This entry records a search among 11 crystals that contain selenium for one with a formation energy of −0.5619 eV/atom, to within 0.0300 eV/atom. Candidates are calculated one after another using PBEsol in VASP 6.6.1.

The mean atomic mass of each candidate, known beforehand, is given in the table below.

| candidate | mean atomic mass (u) |
|---|---|
| MgZn2CdSe2S2 (Cm) | 61 |
| PtGeTeSe (R3m) | 119 |
| Sn2TeSe (P4/mmm) | 111 |
| Hg7Se6S (Imm2) | 136 |
| MgHgTeSe (Pmm2) | 108 |
| Ba2GeTeSe2S (Pm) | 95 |
| Zn2Hg2TeSe3 (Pm) | 112 |
| BeCd3Se4 (Cmmm) | 83 |
| Cd12Te2SeS9 (P31m) | 82 |
| Hf2Sn2SeS7 (Cm) | 75 |
| SiSe2 (C2) | 62 |

Previous results for crystals that contain selenium point to a common tendency, namely that a higher mean atomic mass mostly accompanies a higher formation energy. This informs the choice.

First, Hg7Se6S was calculated, giving −0.1930 eV/atom.

The result exceeds the target. The next candidate is therefore Zn2Hg2TeSe3, whose mean atomic mass is lower at 112 u. Its result was −0.3560 eV/atom.

The straight line through the two latest results met the target at a mean atomic mass of about 82 u, and Cd12Te2SeS9, at 82 u, was the nearest candidate left. It gave −0.5494 eV/atom.

The result matches the target of −0.5619 eV/atom, so this is the crystal that was looked for. The search took three runs.